A search was made for the strain along [001] under uniaxial stress that brought the transverse strain of Ti4Si3Ge (Fmmm) to −0.633 %, within 0.070 %, using calculations with PBEsol in VASP 6.6.1. Only the settings -2.4, -1.2, +1.2 and +2.4 % were accessible to the calculations.

At −1.2 %, the initial calculation yielded 0.358 %. The current value was too high, and because a crystal that is stretched in one direction usually shrinks across it, the search turned to the side this implied. At +1.2 % the result was −0.323 %. A straight line through the last two results reached the target at about +2.3 %. The nearest available setting was +2.4 %, which gave −0.627 %. This met the target of −0.633 % within the tolerance, and no further runs were made.